Among 11 crystals of four elements, one with a refractive index of 2.45 within 0.04 is sought. Candidates are calculated one after another using r2SCAN in the unnamed plane-wave code. From earlier calculations, the candidates have the following values of minimum direct gap.

\begin{tabular}{lr}
\hline
candidate & minimum direct gap (eV) \\
\hline
SrLi2SnS4 (I-42m) & 2.98 \\
Y2ScAg3O6 (C2/m) & 2.79 \\
ZrSn2Pb3O9 (Pmm2) & 2.73 \\
Mg2Cd2Te3Se (C2) & 1.97 \\
ScGaCu2S4 (I-42m) & 1.38 \\
Zn3CdSe2S2 (R3m) & 1.79 \\
MgGeAsP (I2\_12\_12\_1) & 1.65 \\
Na2Al2SeS3 (C2) & 4.06 \\
LiTaCu2S4 (P-42m) & 2.43 \\
YSc4InN6 (Cm) & 1.33 \\
Sc2NbSbO8 (Cm) & 4.16 \\
\hline
\end{tabular}

Among crystals of four elements, a larger minimum direct gap has in earlier results mostly gone together with a lower refractive index, and the selection follows this relation.

The initial calculation, for SrLi2SnS4, yields 2.16.

As the result falls short of the target, the next candidate has a smaller minimum direct gap. This is Mg2Cd2Te3Se, at 1.97 eV, which gives 2.42.

This crystal thus meets the target of 2.45 within the tolerance and ends the search after two runs.